# Screening of crystals with the rutile structure by density

Using vdW-DF-cx in SIESTA, the density of 9 crystals with the rutile structure is calculated one candidate at a time until one lies within 0.300 g/cm³ of 11.703 g/cm³.

Each candidate's mean atomic mass is known beforehand and is given here.

```
candidate  mean atomic mass (u)
HfO2                       70.2
WO2                        71.9
GeO2                       34.9
NbO2                       41.6
IrO2                       74.7
TiO2                       26.6
SnO2                       50.2
PtO2                       75.7
Ti2N                       36.6
```

For crystals with the rutile structure, earlier results indicate that the density is mostly higher where the mean atomic mass is higher. The choice of candidates follows this.

1. The search begins with HfO2. Its density is 9.321 g/cm³.
2. Below the target, the search moves to a higher mean atomic mass and takes PtO2 (75.7 u). This gives 11.440 g/cm³.

With a result inside the tolerance, this is the crystal sought, found after two runs.